### Matching a wanted elastic constant C33 within crystals of space group I-4m2

Which of 12 crystals of space group I-4m2 has an elastic constant C33 of 428 GPa, within 20 GPa? The elastic constant C33 is calculated with MACE-MPA-0 in MACE, one candidate at a time. Earlier calculations give the following values of mean nearest-neighbour distance for the candidates:

```json
[
  {"candidate": "GaIn2Bi2P", "mean nearest-neighbour distance (Å)": 2.699},
  {"candidate": "ZrTi2NbO8", "mean nearest-neighbour distance (Å)": 1.862},
  {"candidate": "AlGa2Bi3", "mean nearest-neighbour distance (Å)": 2.769},
  {"candidate": "BaFeCoAs2", "mean nearest-neighbour distance (Å)": 2.538},
  {"candidate": "Si2Ge3Sn", "mean nearest-neighbour distance (Å)": 2.463},
  {"candidate": "AlGa2As3", "mean nearest-neighbour distance (Å)": 2.479},
  {"candidate": "YNbSi2O8", "mean nearest-neighbour distance (Å)": 1.740},
  {"candidate": "LuCoCuP2", "mean nearest-neighbour distance (Å)": 2.406},
  {"candidate": "TiMoN", "mean nearest-neighbour distance (Å)": 2.092},
  {"candidate": "YTaSi2O8", "mean nearest-neighbour distance (Å)": 1.736},
  {"candidate": "AlGa2Sb3", "mean nearest-neighbour distance (Å)": 2.683},
  {"candidate": "Cd5Te4Se", "mean nearest-neighbour distance (Å)": 2.831}
]
```

The choice is guided by earlier results for crystals of space group I-4m2: where the mean nearest-neighbour distance is larger, the elastic constant C33 is mostly lower.

Starting with AlGa2Sb3 gives 71 GPa.

This is too low, so a crystal with a smaller mean nearest-neighbour distance comes next: YTaSi2O8, with 1.736 Å. It gives 438 GPa.

The value falls inside the tolerance, so the search stops with this crystal.